Using SIESTA with PBEsol+D3, I determine at which pressure the minimum direct gap of AlGa5As4P2 (R3) is 0.911 eV, to within 0.010 eV. For the structures, I used those obtained earlier by relaxation with PBEsol. The protocol allows runs at 0, 2, 4 and 6 GPa and at no other settings.

At 2 GPa, the first calculation yields 1.020 eV.

The value is above the target, and one run does not show the direction. A second run at 4 GPa gives 1.113 eV.

From a straight line through the last two results, I expect the target near −0.3 GPa. At 0 GPa, the nearest setting I can use, the result is 0.907 eV.

This is close enough to 0.911 eV, so no further run is needed.